PET-MAD-S 1.6 calculations in UPET are used to find the pressure at which the mean nearest-neighbour distance of MoSe2O9 (Cmmm) equals 1.782 Å to within 0.001 Å. Runs are available at 0, 3, 6 and 9 GPa and at no other settings.

At 9 GPa, the starting point, the calculation yields 1.764 Å. The value obtained so far is too low. Since pressure usually brings the atoms closer together, the next run uses 6 GPa, which gives 1.772 Å.

Fitting a straight line through the last two runs, we expect the target near 2.2 GPa. The closest setting available is 3 GPa, and there the result is 1.781 Å. With this result inside the tolerance, we stop after three runs.